## Crystals of space group Cc screened for Debye temperature

The target is a Debye temperature of 305.12 K, within 5.00 K. The candidates are 8 crystals of space group Cc. They are calculated one after the other with GFN1-xTB in tblite 0.8.0. Already known for all candidates is the mean atomic mass, listed here:

\begin{tabular}{lr}
\hline
candidate & mean atomic mass (u) \\
\hline
Ga2InAsP2 & 65.2 \\
Si2Ge3Sn & 65.5 \\
In3AsP2 & 80.2 \\
Al3AsP2 & 36.3 \\
AlGaInAs3 & 72.7 \\
Al3As2P & 43.6 \\
Al2GaAs3 & 58.1 \\
AlGa2As3 & 65.2 \\
\hline
\end{tabular}

Earlier work on crystals of space group Cc links mean atomic mass to Debye temperature. A higher mean atomic mass mostly comes with a lower Debye temperature. The choice of candidates follows this. The first candidate is AlGa2As3. Its Debye temperature comes out at 293.46 K. The value falls short. A lower mean atomic mass should help, so Al3As2P (43.6 u) is next. It gives 367.58 K. The result is above the target, so we pick a crystal with a higher mean atomic mass. This is Al2GaAs3, with 58.1 u. It yields 303.95 K. Its result lies within the tolerance of the target value, 305.12 K. This crystal is the one sought.